We want to find the thickness of a film with (010) faces at which the mean nearest-neighbour distance of FeAsCl (Pmn2_1) reaches 2.2492 Å, within 0.0030 Å. To answer this, we run calculations with PET-MAD-S 1.6 in UPET. Our runs are limited to the settings 5.7, 11.4, 17.2 and 22.9 Å.

We begin with a run at 5.7 Å, which gives 2.2115 Å. I start at one end of the range, and the result falls short. This leaves settings on one side only. With 11.4 Å, the value becomes 2.2496 Å. This meets the target of 2.2492 Å within the tolerance, and the search finishes after two runs.